Finding a crystal with the wanted band gap among crystals that contain indium

The goal is a band gap of 1.228 eV, within 0.100 eV, among 10 crystals that contain indium. We calculate candidates one by one with PBEsol in GPAW with local orbitals. A relaxation with HSE06 provides the crystal structures for these calculations.

For each candidate we already know the mean atomic mass, as listed below.

```
candidate           mean atomic mass (u)
InPF6 (R-3)                           32
InAgS2 (I-42d)                        72
Li2ScInS4 (P222_1)                    38
ZnIn2SnP4 (Pmm2)                      67
ZnIn2SnP4 (I-42m)                     67
ScInAg2S4 (I-4)                       63
InAsF6 (R-3)                          38
InSbF6 (R-3)                          44
ScInCu2S4 (P222_1)                    52
ZnIn2SnP4 (Amm2)                      67
```

Earlier results for crystals that contain indium suggest a rule of thumb. If the mean atomic mass is higher, the band gap is mostly smaller, and this steers the search. First comes ZnIn2SnP4 (Amm2), with a result of 0.000 eV. The value falls short, and ScInCu2S4 (mean atomic mass 52 u, which is lower) comes next, giving 0.904 eV. From the last two points, a straight line gave about 47 u for the mean atomic mass at the target. InSbF6, with 44 u, was nearest among those left and gave 3.419 eV. We close the search with three runs done and no hit. The wanted crystal should have a mean atomic mass between 44 u and 52 u, according to the results and the search rule, but the list of untried candidates holds none in that range. The closest value belongs to ScInCu2S4, at 0.904 eV.